Which of 13 crystals of space group P6/mmm has a density of 12.90 g/cm³, within 0.40 g/cm³? The candidates were calculated one at a time with PBE in the unnamed code to answer this. Each candidate's mean atomic mass, available before the search, appears in the table below.

```
candidate  mean atomic mass (u)
Al6W                         49
InSb                        118
AlClF2                       25
Ag3Sb2                      113
HfPt2                       190
Zr2NbN3                      53
Hf2Mo                       151
HfN                          96
Cu4W                         88
Si2BiTe2                    104
GaN2                         33
Cd2TeO3                      67
SnO3                         42
```

Since earlier results for crystals of space group P6/mmm mostly pair a higher mean atomic mass with a higher density, candidates were chosen with this in mind.

The first candidate is Cd2TeO3, whose density comes out as 7.27 g/cm³. Since the result lies below the target, the next candidate has a higher mean atomic mass. It is Hf2Mo, at 151 u, and it gives 12.91 g/cm³. That matches 12.90 g/cm³ within the tolerance, so this crystal is the one being looked for.